For 11 crystals of space group P2_1/c I look for a mean nearest-neighbour distance of 1.97 Å, allowing 0.03 Å. The mean nearest-neighbour distance is calculated in MACE with MACE-MPA-0, one candidate after another. Known beforehand is the mean atomic mass of each candidate. It is listed here.

\begin{tabular}{lr}
\hline
candidate & mean atomic mass (u) \\
\hline
HfSe2 & 112.1 \\
SiP2O7 & 20.2 \\
VWO4 & 49.8 \\
LuScAl2O6 & 37.0 \\
CuTe2Br & 99.7 \\
VO2 & 27.6 \\
TiMnS4 & 38.5 \\
ZnGeN2 & 41.5 \\
FeTeS & 71.8 \\
Ba2TaBiO6 & 76.1 \\
GeSnO4 & 42.6 \\
\hline
\end{tabular}

The choice is guided by a trend seen earlier for crystals of space group P2_1/c. Where the mean atomic mass is higher, the mean nearest-neighbour distance is mostly larger as well.

GeSnO4 comes first and gives 1.93 Å.

To bring the value up I take VWO4, whose mean atomic mass of 49.8 u is higher. It yields 1.99 Å.

This is the crystal I was looking for.